Worked example: which pressure yields the wanted mean nearest-neighbour distance for Si2Ge (Imm2)

The task is to find the pressure that brings the mean nearest-neighbour distance of Si2Ge (Imm2) to 2.347 Å, within 0.001 Å. Each run is a calculation with PET-OMAD-S in UPET 0.3.1. Runs are possible only at the settings 0, 0.5, 1 and 2 GPa.

Start with a run at 0 GPa. This gives 2.365 Å. The value so far is too high. We know that pressure usually brings the atoms closer together. This tells us which side to search. The next setting is 0.5 GPa, and it gives 2.361 Å. The linear estimate is 2.25 GPa. Of the available settings, 2 GPa is nearest. It yields 2.347 Å. The tolerance is met. The search took three runs.

The table below lists all runs described above. They appear in the order in which they were made.

| pressure (GPa) | mean nearest-neighbour distance (Å) |
|---|---|
| 0 | 2.365 |
| 0.5 | 2.361 |
| 2 | 2.347 |